We search for the share of N replaced by As that brings the density of GaN (wurtzite) to 6.115 g/cm³ within 0.020 g/cm³, using PET-MAD-S 1.6 in UPET. We can run calculations only at 0, 16.7, 66.7, 83.3 and 100 %.

A first calculation at 66.7 % returns 5.687 g/cm³. That is too low, and one run does not show which way to go, so the second run uses 16.7 %. It gives 6.058 g/cm³. The last step goes the right way but not far enough, so the next run moves on to 0 %. It gives 6.114 g/cm³. That result meets the tolerance, and the search ends after three runs.